**Tuning the surface energy of Al3Ir (P6_3/mmc) by thickness of a film with (11-20) faces**

For Al3Ir (P6_3/mmc), the thickness of a film with (11-20) faces is adjusted until the surface energy comes to 1.62 J/m², within 0.01 J/m². The surface energy is calculated with LDA in SIESTA. Runs are available only at 4.3, 6.4, 8.6 and 10.7 Å.

Starting at 6.4 Å, the calculation gives 1.67 J/m². This is above the target. A second run at 10.7 Å is needed to see the trend. It gives 1.58 J/m². The target lies between the results at 6.4 Å and 10.7 Å. The next run is at 8.6 Å, between them. It gives 1.62 J/m². This is within the tolerance of the target, so the search stops.